### Which share of Zn replaced by Mg gives Zn3CdTe2Se2 (Cmm2) the desired lattice parameter b

For Zn3CdTe2Se2 (Cmm2), we search for the share of Zn replaced by Mg that gives a lattice parameter b of 8.61 Å within 0.01 Å. The runs use PBE in VASP 6.6.1. Calculations are available only at 0, 33.3, 66.7 and 100 %.

We start at 33.3 %. This gives 8.71 Å.
Too high so far. With one run, the way is unclear. We test 66.7 %, which gives 8.79 Å.
This step went in the wrong direction. At 0 %, on the other side, the result is 8.62 Å.
The tolerance is met, and the search ends here.